The question is at which biaxial strain in the (010) plane the effective hole mass of Hf2SnPbO6 (Amm2) reaches 0.594 mₑ. A tolerance of 0.004 mₑ is allowed. Calculations with LDA in VASP answer it. We can run the calculation at -1, 0, +1 and +2 %, and at no other setting.

We start at 0 %. The result is 0.541 mₑ. The result falls short of the target. We need a second point to see the trend. At -1 %, the value is 0.515 mₑ. A straight line through the last two runs reaches the target at about +2.0 %. The nearest available setting is +2 %. It gives 0.596 mₑ. The target of 0.594 mₑ is met within the tolerance. The search stops here.